Among 13 films with (111) faces, a crystal with an ionisation energy of 2.881 eV, within 0.200 eV, is sought. Calculations with r2SCAN in GPAW are carried out for one candidate after another. Values of the band gap from earlier calculations are given below for all candidates.

```
candidate      crystal structure             film  band gap (eV)
Ba2Si(111)          antifluorite           18.5 Å            0.3
K2Te(111)           antifluorite           19.0 Å            2.6
SrF2(111)               fluorite           13.2 Å            7.2
K2S(111)            antifluorite            4.2 Å            2.4
Cs2PtI6(111)               Fm-3m           19.5 Å            0.9
C(111)                   diamond  4.1 Å, H-capped            3.5
Ca2Si(111)          antifluorite           16.6 Å            0.8
Rb2TeCl6(111)              Fm-3m            6.1 Å            2.9
Mg2Ge(111)          antifluorite            7.4 Å            1.0
Rb2S(111)           antifluorite            4.5 Å            2.1
Cs2SnCl6(111)              Fm-3m           17.9 Å            3.3
Cs2TeCl6(111)              Fm-3m           18.1 Å            2.9
CaCl2(111)              fluorite            3.8 Å            5.7
```

The choice was guided by earlier results for films with (111) faces, in which the ionisation energy is mostly higher where the band gap is larger.

For the first candidate, Cs2SnCl6(111), a value of 7.123 eV is found. Since the value is too high, a candidate with a smaller band gap is chosen. Ba2Si(111) (0.3 eV) gives 1.925 eV. A straight line through the last two results puts the target at a band gap of about 0.9 eV. Of the remaining candidates, Cs2PtI6(111) comes closest (0.9 eV), and it gives 5.641 eV. A straight line through the last two results puts the target at a band gap of about 0.5 eV. Of the remaining candidates, Ca2Si(111) comes closest with 0.8 eV, and it gives 2.883 eV. The target of 2.881 eV is matched within the tolerance by this crystal, and the search was closed after four runs.